The question here is which biaxial strain in its plane gives WTe2 (single layer) a mean nearest-neighbour distance of 2.735 Å, within 0.001 Å. I calculated it with r2SCAN in VASP. I have -1.5, -0.75, 0, +0.75 and +1.5 % to choose from when setting up runs, and nothing in between.

First run: +0.75 %, result 2.746 Å. The result so far is too high. Since stretching a crystal usually moves its atoms apart, I moved to −0.75 %, which gives 2.739 Å. The linear estimate from the last two points is about −1.61 %. I ran the closest available setting, −1.5 %, and got 2.735 Å. With 2.735 Å at −1.5 %, the target of 2.735 Å is met. I needed three runs.

Below is the full list of runs, in the same order as I carried them out.

```
strain (%)  mean nearest-neighbour distance (Å)
0.75                                      2.746
−0.75                                     2.739
−1.5                                      2.735
```